The target is an effective electron mass of 0.461 mₑ, within 0.007 mₑ. The candidates are 11 crystals that contain gallium. Each is calculated in turn with LDA in SIESTA. Before these calculations, the structures had been relaxed with PBE. The table gives the minimum direct gap for each candidate. These values come from earlier calculations.

| candidate | minimum direct gap (eV) |
|---|---|
| Ga2HgS4 (P-42m) | 1.2 |
| YAlGaN3 (P3m1) | 2.0 |
| AlGaIn2N4 (Pm) | 0.7 |
| Al3Ga2As5 (R3m) | 0.8 |
| GaIn2P3 (Cmc2_1) | 0.7 |
| Ga5As2P3 (R3m) | 0.7 |
| Ga5InP6 (Cm) | 1.0 |
| Al4GaSb5 (R3m) | 0.5 |
| Li2AlGaO4 (C2/m) | 4.6 |
| Al2GaP2N (Imm2) | 0.5 |
| Ga3As2P (P3m1) | 0.4 |

For crystals that contain gallium, minimum direct gaps and effective electron masses mostly rise together in earlier results. So a larger minimum direct gap points to a larger effective electron mass. The choice follows this rule.

The first candidate is Al2GaP2N. Its effective electron mass comes out as 0.153 mₑ.

The value falls short of the target. We pick a larger minimum direct gap. Li2AlGaO4 has 4.6 eV and yields 0.460 mₑ.

This matches the target of 0.461 mₑ. The crystal sought is found after two runs.